# Looking for a target formation energy among crystals of space group Imm2

Out of 10 crystals of space group Imm2, we want the one with a formation energy of −0.9110 eV/atom, give or take 0.0600 eV/atom. Each candidate gets its own PBEsol run in Quantum ESPRESSO 7.5. The table below shows the volume per atom for each candidate. We have these from earlier calculations.

| candidate | volume per atom (Å³) |
|---|---|
| NbCrWN3 | 9.72 |
| Ti3MoCN | 12.52 |
| ScGaCu2O4 | 11.76 |
| HfNbMoN3 | 10.71 |
| ZrMoP2 | 15.93 |
| Ti3TaAl8 | 15.58 |
| Al3AsN2 | 13.44 |
| NaLiGe2 | 25.70 |
| NaLaZr2O6 | 13.36 |
| Al5P4N | 17.96 |

Here is a useful trend. Among crystals of space group Imm2, when the volume per atom is larger, the formation energy is mostly higher too. Earlier results show this. We follow it.

First candidate: NaLaZr2O6. Result: −3.2591 eV/atom. That's below the target. We go for a larger volume per atom: NaLiGe2, with 25.70 Å³. Result: 0.0992 eV/atom. That's above the target. We go for a smaller volume per atom: Al5P4N, with 17.96 Å³. Result: −0.6362 eV/atom. From the last two points, a straight line gives a volume per atom of roughly 15.07 Å³. Ti3TaAl8 is closest among the rest, at 15.58 Å³. We get −0.3941 eV/atom. The rule of thumb didn't hold for Ti3TaAl8. Its result is further from the target. The volume per atom alone doesn't decide it. We carry on. Since the value is too high, Al3AsN2 follows. Its volume per atom of 13.44 Å³ is smaller. The calculation gives −0.9051 eV/atom. That is close enough to −0.9110 eV/atom. We are done after five runs.